This search looked among 15 crystals of three elements for one with a maximum zone-centre phonon frequency without LO shift of 754.98 cm⁻¹, within 20.00 cm⁻¹, calculating one candidate after another with PBE in VASP 6.6.1.

For each candidate the volume per atom was known from earlier calculations, as listed in the following table.

<table>
<tr><th>candidate</th><th>volume per atom (Å³)</th></tr>
<tr><td>SrSnO3 (cubic perovskite)</td><td>13.905</td></tr>
<tr><td>SrTiO3 (Imma)</td><td>12.227</td></tr>
<tr><td>VAlC2 (R3m)</td><td>11.930</td></tr>
<tr><td>Zr4HfO10 (I4/m)</td><td>11.112</td></tr>
<tr><td>TiTaAl2 (P4/mmm)</td><td>16.411</td></tr>
<tr><td>Ca3GeO (Pm-3m)</td><td>21.328</td></tr>
<tr><td>In5Sb3As2 (I-4m2)</td><td>33.695</td></tr>
<tr><td>Mg5Zn2O7 (C2/m)</td><td>9.759</td></tr>
<tr><td>ScInO3 (P6_3/mmc)</td><td>13.234</td></tr>
<tr><td>HfTa2C3 (I4/mmm)</td><td>11.611</td></tr>
<tr><td>RbAuSe (Cmcm)</td><td>35.563</td></tr>
<tr><td>TiSiC2 (P6_3mc)</td><td>11.834</td></tr>
<tr><td>Sc5InN6 (C2/m)</td><td>11.787</td></tr>
<tr><td>CoNiB2 (Amm2)</td><td>7.937</td></tr>
<tr><td>NaAuTe (P6_3/mmc)</td><td>27.706</td></tr>
</table>

Previous results for crystals of three elements indicated that the maximum zone-centre phonon frequency without LO shift mostly fell as the volume per atom rose, those with a larger volume per atom having a lower maximum zone-centre phonon frequency without LO shift. The search followed this.

The search began with RbAuSe, which gave 221.60 cm⁻¹.

This was too low, so a crystal with a smaller volume per atom came next: TiTaAl2, whose volume per atom was 16.411 Å³. It gave 304.18 cm⁻¹.

The value was below the target. A smaller volume per atom was needed, and CoNiB2, at 7.937 Å³, gave 747.37 cm⁻¹.

The crystal sought had been found, after three runs.